The task is to find the biaxial strain in the (001) plane that brings the minimum optical phonon frequency of WSi2 (I4/mmm) to 257.0 cm⁻¹, within 1.0 cm⁻¹, using PBEsol in GPAW. Before guessing, remember that the setting can only be -1, -0.5, 0, +0.5 and +1 %, because those are the runs we are able to do.

Starting with 0 %, the result is 262.3 cm⁻¹.

Too high, then. With a single point there's no telling which direction helps, so we try +1 % and get 250.3 cm⁻¹.

If the change were linear, the target would be at about +0.44 %. Nearest to that is +0.5 %, and the run there gives 256.4 cm⁻¹.

That is within the tolerance, so we stop.